# Selecting from crystals that contain sulfur by band gap

The task: find which of 9 crystals that contain sulfur reaches a band gap of 2.35 eV, within 0.10 eV, calculating one candidate at a time with SCAN in VASP 6.6.1. Relaxation of the structures was done separately, with LDA.

For all candidates the mean atomic mass is known beforehand:

```
candidate  structure  mean atomic mass (u)
Zn4SeS3         P3m1                  54.6
Hg4Te2SeS         Pm                 146.1
HgPbSeS          R3m                 129.7
LiYS2O8         Amm2                  24.0
Cd4SeS3         P3m1                  78.1
YCuS2O8         Amm2                  28.7
Hg4SeS3         P3m1                 122.2
MnCdSb2S2         Pm                  79.2
Nb2S5           Cmmm                  49.4
```

For crystals that contain sulfur, earlier results link a higher mean atomic mass to lower values of band gap in most cases, which guides the choice of candidate.

For Hg4Te2SeS, the first candidate, the band gap is 0.00 eV.

Too low. Moving to a lower mean atomic mass, the next candidate is MnCdSb2S2 (79.2 u), which yields 0.00 eV.

The value is too low, so LiYS2O8 is tried next for its lower mean atomic mass of 24.0 u. It gives 5.66 eV.

A straight line through the last two results puts the target at a mean atomic mass of about 56.3 u. Of the crystals left, Zn4SeS3 comes nearest (54.6 u), and it gives 2.39 eV.

That meets the target of 2.35 eV, and the search stops after four runs.